Finding the pressure that gives TaVSi2 (Pmmm) the density I want

The aim is to locate the pressure for which the density of TaVSi2 (Pmmm) comes to 8.734 g/cm³ within 0.040 g/cm³, using PBE in CP2K. The choice is restricted to 0, 5, 10 and 20 GPa, since those are the only settings at which runs can be made.

The search begins at 0 GPa, which gives 8.286 g/cm³. Because pressure raises the density, a result that is too low points toward 5 GPa. Running that setting gives 8.518 g/cm³.

Following a linear estimate based on the last two runs, the target lies near 9.7 GPa. The nearest available choice, 10 GPa, gives 8.732 g/cm³. That falls within the tolerance, so no further runs are needed.